The minimum optical phonon frequency as a criterion for choosing among crystals that contain silicon

We seek, among 11 crystals that contain silicon, a crystal whose minimum optical phonon frequency is 68.1 cm⁻¹, to within 6.0 cm⁻¹. Candidates are calculated one after another with RPBE in VASP.

The table below lists the volume per atom of each candidate, as known from earlier calculations.

| candidate | structure | volume per atom (Å³) |
|---|---|---|
| SiGe3 | P-3m1 | 23.6 |
| MgSiSbN | P3m1 | 20.7 |
| SiC3 | P-4m2 | 8.2 |
| MgSiN2 | P3m1 | 11.3 |
| TiSi | Cmmm | 14.9 |
| SiGe7 | Pmm2 | 24.2 |
| GaAgSi | half-Heusler | 19.6 |
| GaAuSi | half-Heusler | 19.4 |
| SiGeSn2 | P3m1 | 29.8 |
| HfSi | Cmmm | 18.1 |
| Pt2Si | I4/mmm | 16.0 |

Among crystals that contain silicon, a larger volume per atom has in earlier results mostly gone together with a lower minimum optical phonon frequency. The search draws on this tendency.

Starting with MgSiN2, we obtain 208.4 cm⁻¹. This is too high, so a crystal with a larger volume per atom comes next. It is HfSi, with a volume per atom of 18.1 Å³, and it gives 88.2 cm⁻¹. The last two results define a straight line. It reaches the target at a volume per atom of roughly 19.2 Å³, so GaAuSi, at 19.4 Å³, is next. Its value is 74.0 cm⁻¹. With this result the target is met within the tolerance. This crystal is the answer, and the search took three runs.